Runs with r2SCAN in the unnamed plane-wave code were carried out on TiPd (Pmma) to find the strain along [001] under uniaxial stress that gives a Fermi velocity of 3.180 ×10⁵ m/s, within 0.005 ×10⁵ m/s. Calculations can be carried out only at the following settings: -1, -0.5, 0, +0.5 and +1 %.

A first run was made at 0 %, giving 3.224 ×10⁵ m/s.

As the value is too high and the direction could not yet be judged, a second run was carried out at −1 %. A value of 3.180 ×10⁵ m/s was obtained.

The result lies within the tolerance of the target, and no further runs are made. In total, two runs were required.